**TiTa3Mo4 (Cmm2): control of the density by variation of the biaxial strain in the (010) plane**

The aim is to identify the biaxial strain in the (010) plane for which the density of TiTa3Mo4 (Cmm2) equals 12.13 g/cm³ to within 0.01 g/cm³. This is addressed by calculations with VASP 6.6.1 at the r2SCAN level. Runs are possible at -0.5, 0, +0.5 and +1 % only, and no other settings were considered.

The search is started at 0 %, which yields 12.17 g/cm³. The last value was found to be too high. This points to the side of +1 %, because stretching a crystal usually lowers its density, and a value of 12.09 g/cm³ was obtained with that setting.

The last two runs define a straight line that meets the target near +0.50 %. The closest setting that can be used is +0.5 %, which gives 12.13 g/cm³. The result therefore agrees with the target of 12.13 g/cm³ within the tolerance, so no further runs were made. In total, three runs were required.